Let's find which pressure brings the volume per atom of ZnTe (zinc blende) to 24.8 Å³, within 0.4 Å³. The calculations use PBEsol in the unnamed code. We can only run the calculation at a fixed set of settings, namely -2, -1, 0, 0.9, 2.1, 4.5, 9, 15 and 30 GPa.

Starting at 0.9 GPa, the result is 27.4 Å³. The value so far is too high. We know that pressure lowers the volume per atom, so the next setting should lie on the side that corrects this. That points to 2.1 GPa, which gives 26.9 Å³.

If we draw a straight line through the last two runs, it reaches the target at about 7.14 GPa. The nearest setting we can use is 9 GPa, and that gives 24.5 Å³. That is within the tolerance, so the search ends here, after three runs.